This search uses PBE in CP2K to find out at which biaxial strain in the (001) plane the minimum direct gap of ZrTi2Pb3O9 (P4mm) comes to 2.63 eV, within 0.05 eV. Structure relaxation was done separately, with PBEsol, ahead of the calculations reported here. Runs can be done only at -3, -1.5, 0, +1.5 and +3 %, and at no other settings.

Run one is at +1.5 % and comes out at 1.74 eV.

The value is too low so far. One run is not enough to tell which direction helps, so we try +3 % next, which gives 1.64 eV.

That moved away from the target. Turning to the other side, the run at 0 % gives 1.92 eV.

The result moved toward the target without reaching it, so -1.5 % comes next. It gives 2.22 eV.

By a linear estimate from the last two points, the target sits at about -3.5 %. The run at -3 %, the closest available, gives 2.65 eV.

This is close enough to 2.63 eV, and the search ends.